## On the biaxial strain in its plane required for a given band gap of Ga2In2Se3S (single layer)

For Ga2In2Se3S (single layer), the biaxial strain in its plane is sought at which the band gap comes to 1.48 eV, within 0.02 eV. Each run is a calculation with PBEsol in VASP. The set of settings at which calculations were possible is limited to -1.5, -0.75, 0, +0.75 and +1.5 %.

A first run is made at 0 %, giving 1.74 eV. Being too high, the first value calls for a second run, since the appropriate direction cannot be inferred from one result. At +0.75 %, the value is 1.61 eV. Drawing a straight line through the two most recent results suggests about +1.50 %. The run is therefore made at +1.5 %, the nearest available setting, and yields 1.48 eV. Since this agrees with the target of 1.48 eV to within the tolerance, the search concludes after three runs.